Locating a required ionisation energy among films that contain indium

Which of these 11 films that contain indium reaches an ionisation energy of 5.364 eV, within 0.060 eV? Candidates are calculated singly with PBE in VASP.

From earlier calculations, the candidates have the following values of band gap.

| candidate | crystal structure | film | band gap (eV) |
|---|---|---|---|
| Al3Ga2InSb6(100) | C2 | 13.3 Å | 0.7 |
| In2SeS(100) | Pmn2_1 | 4.1 Å | 1.1 |
| InAgSe2(110) | I-42d | 10.9 Å | 0.9 |
| GaIn2Sb2As(11-20) | P3m1 | 6.7 Å | 0.4 |
| GaInSbP(11-20) | R3m | 6.4 Å | 0.2 |
| LiInTe2(110) | I-42d | 9.2 Å | 1.7 |
| AlInHgO4(11-20) | R3m | 8.4 Å | 1.2 |
| AlIn4P5(11-20) | R3m | 6.2 Å | 0.8 |
| Ga2InP3(110) | Cmc2_1 | 11.7 Å | 1.5 |
| InHO2(100) | Pmn2_1 | 6.7 Å | 1.6 |
| InTe(100) | I4/mcm | 8.6 Å | 0.7 |

Earlier results for films that contain indium show band gap and ionisation energy mostly rising together: a larger band gap, a higher ionisation energy. The next candidate is chosen accordingly.

The search begins with InHO2(100), giving 6.674 eV.

The result is above the target, so we move to a smaller band gap and take Al3Ga2InSb6(100), at 0.7 eV. Result: 4.686 eV.

By a straight line through the last two points, the target needs a band gap near 1.0 eV. InAgSe2(110), with 0.9 eV, is closest among the rest and yields 5.617 eV.

The last two results, on a straight line, meet the target at a band gap of about 0.8 eV. Nearest among those left: AlIn4P5(11-20), 0.8 eV, giving 5.335 eV.

Its value matches 5.364 eV within the tolerance, so this is the crystal looked for.